# Biaxial strain in the (001) plane as a handle on the minimum direct gap of ZrSiO4 (I-4m2)

The goal is a minimum direct gap of 5.24 eV, within 0.01 eV, for ZrSiO4 (I-4m2). The setting to adjust is the biaxial strain in the (001) plane, and each run uses G0W0@PBE in VASP. Before these calculations, the structures had been relaxed with another method, PBE. Runs can only be set up at the following settings: -3.6, -2.4, -1.2 and 0 %.

The first run, at 0 %, gives 5.36 eV.

Since the starting setting was an extreme one and its result came out too high, the search can only move in one direction. Trying -2.4 % gives 5.24 eV.

This result lies within the tolerance, and the search ends here.